### The lattice parameter b of InSe (P6_3/mmc) as a function of share of In replaced by Al

The aim is to find the share of In replaced by Al that brings the lattice parameter b of InSe (P6_3/mmc) to 6.58 Å, to within 0.02 Å. Calculations use HSE06+D3 in VASP. Runs can only be done at 0, 62.5, 75 and 100 %.

Starting at 62.5 %, the calculation yields 6.64 Å.

The value is above the target. With only one point, the direction is unclear, so we try 75 % and get 6.59 Å.

Since this falls within the tolerance, no further run is needed.